An ionisation energy of 4.324 eV, to within 0.050 eV, is the aim of a search among 10 films with (11-20) faces. Candidates are calculated one at a time with PBE+D3 in VASP. Relaxation of the structures had been carried out beforehand with PBE. Earlier calculations give the following values of the band gap for the candidates.

| candidate | crystal structure | film | band gap (eV) |
|---|---|---|---|
| Al2AsP(11-20) | R3m | 11.9 Å | 1.12 |
| AlGa2As3(11-20) | P3m1 | 10.2 Å | 0.83 |
| MgCdTe2(11-20) | R3m | 13.9 Å | 1.67 |
| InAlN2(11-20) | P3m1 | 6.7 Å | 1.12 |
| Si2GeC(11-20) | R3m | 3.6 Å | 0.88 |
| CaGaGeH(11-20) | P3m1 | 10.4 Å | 0.53 |
| CuCl(11-20) | wurtzite | 7.7 Å | 1.42 |
| Al2BiAs(11-20) | P3m1 | 12.8 Å | 0.63 |
| MgZnO2(11-20) | R3m | 9.8 Å | 1.84 |
| Al3As2P(11-20) | P3m1 | 8.0 Å | 1.23 |

Earlier results for films with (11-20) faces indicate that a larger band gap mostly comes with a higher ionisation energy, and the candidates are chosen with this in mind.

The search starts with MgCdTe2(11-20), giving 5.547 eV. Since the target has been exceeded, CaGaGeH(11-20) is chosen for its smaller band gap of 0.53 eV, and it gives 4.160 eV. The last two results, joined by a straight line, suggest a band gap of about 0.66 eV. Among those left, Al2BiAs(11-20) (0.63 eV) is closest, and it gives 4.394 eV. The search ends without a match. The band gap of the wanted crystal is placed between 0.53 eV and 0.63 eV by the results so far and by the rule that guided the search. None of the candidates not yet tried lies in that range. Closest was Al2BiAs(11-20), at 4.394 eV.